**ZnS (zinc blende): setting bulk modulus by biaxial strain in the (001) plane**

This search looks for the biaxial strain in the (001) plane at which the bulk modulus of ZnS (zinc blende) comes to 74.0 GPa, to within 0.5 GPa. PBEsol calculations, run in Quantum ESPRESSO. We can compute at -1.2, 0, +1.2 and +2.4 %, and at no setting in between.

Starting at 0 %: 80.0 GPa. Too high, and the direction is not yet known. Second run at -1.2 %: 83.3 GPa. Drawing a line through the last two results gives about +2.2 %. At +2.4 % the result is 73.7 GPa. The target is met within tolerance after three runs. No further runs.